This section records a search among 13 crystals that contain carbon for one with a band gap of 4.073 eV, within 0.300 eV. Each candidate was calculated in turn with HSE06 in the unnamed code. The structures used here were relaxed beforehand with PBEsol. I already had the mean atomic mass for each candidate, as given below.

<table>
<tr><th>candidate</th><th>structure</th><th>mean atomic mass (u)</th></tr>
<tr><td>TiTaSiC3</td><td>Imm2</td><td>48.8</td></tr>
<tr><td>ZrSi3C4</td><td>P3m1</td><td>27.9</td></tr>
<tr><td>RbCOF3</td><td>P2_1/c</td><td>28.4</td></tr>
<tr><td>SnC2O6</td><td>C222</td><td>26.5</td></tr>
<tr><td>MgCO3</td><td>R-3c</td><td>16.9</td></tr>
<tr><td>FeRuTeC</td><td>Pmn2_1</td><td>74.1</td></tr>
<tr><td>HfC</td><td>zinc blende</td><td>95.3</td></tr>
<tr><td>TiTaWC3</td><td>Imm2</td><td>74.8</td></tr>
<tr><td>Mn4Co4CN</td><td>P4/mmm</td><td>48.2</td></tr>
<tr><td>Fe4Co4CN</td><td>P4/mmm</td><td>48.5</td></tr>
<tr><td>Li2SeC2SN2</td><td>Pm</td><td>22.1</td></tr>
<tr><td>TiV2CN2</td><td>P-6m2</td><td>31.6</td></tr>
<tr><td>SiC</td><td>zinc blende</td><td>20.0</td></tr>
</table>

For crystals that contain carbon, earlier results indicate that a higher mean atomic mass mostly goes with a smaller value of band gap, and I chose the candidates with this in mind.

My first calculation was for Li2SeC2SN2. The result is 5.211 eV. That is too high, so I turned next to a crystal with a higher mean atomic mass: TiV2CN2, whose mean atomic mass is 31.6 u. It gives 0.000 eV. A straight line through the last two results puts the target at a mean atomic mass of about 24.2 u. Of the remaining candidates, SnC2O6 comes closest (26.5 u), and it gives 4.230 eV. This crystal is the one I was looking for.